Among 12 crystals of three elements, which one reaches an effective hole mass of 0.26 mₑ within 0.02 mₑ? MS2 calculations in GPAW test one candidate at a time.

The minimum direct gap of each candidate is known from earlier calculations and is listed below.

```
candidate              minimum direct gap (eV)
LiMgAs (half-Heusler)                     2.36
NaBeBi (P6_3/mmc)                         1.08
SiGeSn2 (P-4m2)                           0.42
ZrRhAs (half-Heusler)                     1.45
B2PN (R3m)                                1.97
BeGeAs2 (I-42d)                           1.37
NbCu3Se4 (P-43m)                          1.92
AlBAs2 (P-4m2)                            1.11
MgIn2S4 (spinel)                          2.26
ScAlN2 (P-4m2)                            3.18
AlIn2P3 (I-4m2)                           1.80
TaAlPt (half-Heusler)                     0.58
```

Earlier results for crystals of three elements show that those with a larger minimum direct gap mostly have a larger effective hole mass. This guides the choice among the candidates.

First comes ZrRhAs. Its effective hole mass is 0.36 mₑ. Too high, so the search moves to a smaller minimum direct gap. The choice is AlBAs2, with 1.11 eV, which gives 0.27 mₑ. This crystal meets the target of 0.26 mₑ within the tolerance and is the one that was looked for.